**Band gap among crystals that contain phosphorus**

The task is to find, among 14 crystals that contain phosphorus, one with a band gap of 1.57 eV, within 0.06 eV. Candidates are calculated one by one with PBEsol+SOC in GPAW. All structures come from an earlier relaxation with PBE. The following table gives the mean atomic mass, known in advance, for all candidates:

| candidate | mean atomic mass (u) |
|---|---|
| Ga2AsP (R3m) | 61.34 |
| BaNi2P2 (I4/mmm) | 63.33 |
| MgSnP2 (I-42d) | 51.24 |
| Mg2SiSnP4 (I-4) | 39.91 |
| AlGa3As2P2 (Cm) | 55.99 |
| Al2GaInP4 (P-4m2) | 45.30 |
| TaNbP2 (P-6m2) | 83.95 |
| Al2GaInP4 (P-42m) | 45.30 |
| Ga4As3P (Amm2) | 66.83 |
| InP (rock salt) | 72.90 |
| AlInP2 (P-4m2) | 50.94 |
| AlB2P2N (P3m1) | 20.76 |
| Nb4AsP3 (C2) | 67.43 |
| Ga3AsP2 (Imm2) | 57.67 |

We rely on a trend seen in crystals that contain phosphorus. There, the band gap is mostly smaller when the mean atomic mass is higher. The trend applies only to crystals that contain phosphorus. The first candidate is Ga4As3P. Its band gap comes out at 0.33 eV. Below target. We move to a lower mean atomic mass and calculate Mg2SiSnP4, at 39.91 u. This gives 1.55 eV. Its result lies within the tolerance of the target value, 1.57 eV. This crystal is the one sought.